### Search over share of Sb replaced by As for a set density of Al3GaSb4 (Pm)

The density of Al3GaSb4 (Pm) should come to 4.34 g/cm³ (tolerance 0.02 g/cm³). The share of Sb replaced by As is varied, and each setting is calculated with r2SCAN in VASP 6.6.1. Runs can be done only at 0, 25, 50, 75 and 100 %.

The first setting tried is 100 %, which gives 4.09 g/cm³. Too low on the first run, which already used an extreme setting. The remaining choices all lie on one side. Trying 50 %: 4.35 g/cm³. This meets the target of 4.34 g/cm³. Search ends.